For HfC (rock salt), the shortest interatomic distance depends on isotropic strain. Which value gives 2.278 Å, within 0.004 Å? PBE calculations in the unnamed plane-wave code decide. We may pick from -3, -2.5, -2, -1.5, -1, -0.5, 0, +0.5, +1, +1.5, +2 and +3 %. No other setting can be run.

The first run, at -2.5 %, gives 2.268 Å. We know that stretching the lattice lengthens the bonds. The current value is too low. This points to -0.5 % as the next setting. The result is 2.314 Å. Next comes a linear estimate. The last two runs point to about -2.07 %. At -2 %, the closest setting, the result is 2.279 Å. The result matches 2.278 Å within the tolerance. We stop here.